## Matching a wanted bulk modulus among crystals of space group C2/m that contain oxygen

This search runs through 11 crystals of space group C2/m that contain oxygen, one SevenNet-0 calculation in SevenNet at a time, until a bulk modulus of 137 GPa, within 4 GPa, turns up.

The table below shows the formation energy of every candidate, taken from earlier calculations.

\begin{tabular}{lr}
\hline
candidate & formation energy (eV/atom) \\
\hline
ScInCu2O4 & -1.79 \\
LiInO & -1.13 \\
La2LuAlO6 & -3.43 \\
NaSc2AgO4 & -2.55 \\
Mg2Sb2O7 & -1.85 \\
Ga2In2SiO8 & -1.91 \\
Ca2LuRuO6 & -2.50 \\
Ca2HfRuO6 & -2.59 \\
Al4SiO8 & -2.95 \\
Li4HgGeO4 & -1.36 \\
NaLiMgGeO4 & -2.05 \\
\hline
\end{tabular}

The search draws on a trend in earlier results for crystals of space group C2/m that contain oxygen. Those with a higher formation energy mostly show a lower bulk modulus.

The search starts with Al4SiO8. Its bulk modulus is 177 GPa. Since the value lies above the target, we choose NaLiMgGeO4 for its higher formation energy, −2.05 eV/atom. Its result is 98 GPa. A linear estimate from the last two results points to a formation energy near −2.49 eV/atom. The closest candidate left is Ca2LuRuO6, at −2.50 eV/atom, which yields 145 GPa. After three runs, the search ends without a match. The results so far and the rule that guides the search put the formation energy of the wanted crystal between −2.50 eV/atom and −2.05 eV/atom, yet none of the untried candidates falls in that range. The closest result belongs to Ca2LuRuO6, at 145 GPa.